## Search among crystals of two elements for a target minimum direct gap

Among 12 crystals of two elements, one with a minimum direct gap of 4.519 eV ± 0.100 eV is to be found. revPBE+D3(BJ) calculations in Quantum ESPRESSO 7.5 are made for one candidate at a time. Prior to these calculations, the structures were relaxed with PBE.

The table below gives the known mean atomic mass of every candidate.

| candidate | mean atomic mass (u) |
|---|---|
| CdS (wurtzite) | 72.2 |
| ZnSe (wurtzite) | 72.2 |
| CdF2 (fluorite) | 50.1 |
| SnO2 (C2/c) | 50.2 |
| Si3N4 (P6_3/m) | 20.0 |
| Cs2Se (P6_3/mmc) | 114.9 |
| CdS (rock salt) | 72.2 |
| SiO2 (I-42d) | 20.0 |
| HgSb4 (P2_1/c) | 137.5 |
| Cs2Se (P2_1/c) | 114.9 |
| Ga2O3 (R-3c) | 37.5 |
| Si3N4 (I-43d) | 20.0 |

The candidates were chosen with the help of a trend seen in earlier results for crystals of two elements: where the mean atomic mass is higher, the minimum direct gap is mostly smaller.

The search is started with ZnSe. Its minimum direct gap is found to be 1.326 eV. Since the value is too low, a lower mean atomic mass is looked for. Si3N4 (P6_3/m) (20.0 u) is chosen and gives 4.478 eV. With this, the sought crystal is found, and no further candidates were calculated.